# Finding the biaxial strain in the (001) plane at which Ta3Nb2N5 (Amm2) reaches a given mean nearest-neighbour distance

The task is to find the biaxial strain in the (001) plane that brings the mean nearest-neighbour distance of Ta3Nb2N5 (Amm2) to 2.1979 Å, within 0.0010 Å. Each run is a calculation with PBEsol in the unnamed code. Runs are possible at -1, -0.5, 0, +0.5 and +1 %, and at no other setting.

At +1 %, the starting point, the value is 2.2178 Å. The current value is too high. We recall that stretching a crystal usually moves its atoms apart. This points to +0.5 % as the next setting, and the calculation gives 2.2133 Å. Drawing a straight line through the last two points, we expect the target near -1.21 %. The run at -1 %, the nearest setting, gives 2.1974 Å. This is within the tolerance. No further run is needed.